Goal: an effective hole mass of 1.13 mₑ (tolerance 0.07 mₑ) among 13 crystals that contain barium. Method: r2SCAN in VASP 6.6.1, one candidate per run.

For each candidate, the minimum direct gap from earlier calculations is as follows.

| candidate | minimum direct gap (eV) |
|---|---|
| BaCaPI (Pmm2) | 1.33 |
| BaZrHfPbO6 (I-4) | 3.93 |
| BaPbO2 (P4/mmm) | 0.94 |
| BaHfGa2O6 (P4/mmm) | 2.96 |
| Ba6GeO8 (Fm-3m) | 1.13 |
| Ba3Sn2 (P4_32_12) | 0.79 |
| BaSrHf2O6 (Fm-3m) | 4.25 |
| BaPdTe (I4_1md) | 0.53 |
| Ba2NF (P-3m1) | 1.88 |
| Ba3CaNb2O9 (P6_3/mmc) | 3.68 |
| BaTiTe3 (P3m1) | 0.54 |
| Ba2NCl (R-3m) | 1.26 |
| Ba3Si6N2O12 (P-3) | 5.59 |

For crystals that contain barium, earlier results show that a larger minimum direct gap mostly goes with a larger effective hole mass, and I choose the next candidate on that basis.

I began with Ba3Si6N2O12, whose effective hole mass I calculated as 1.92 mₑ. The result is above the target. Next came Ba3CaNb2O9, with a smaller minimum direct gap of 3.68 eV, which gave 2.70 mₑ. For Ba3CaNb2O9 the value moved the wrong way, so the minimum direct gap is only a rough guide. The search continued. To bring the value down, I picked BaTiTe3, with a smaller minimum direct gap (0.54 eV), and got 0.81 mₑ. By a linear estimate from the last two results, the target corresponds to a minimum direct gap near 1.07 eV. The closest candidate left is Ba6GeO8, at 1.13 eV. It gave 1.15 mₑ. That matches the target of 1.13 mₑ within the tolerance, so this is the crystal I was after.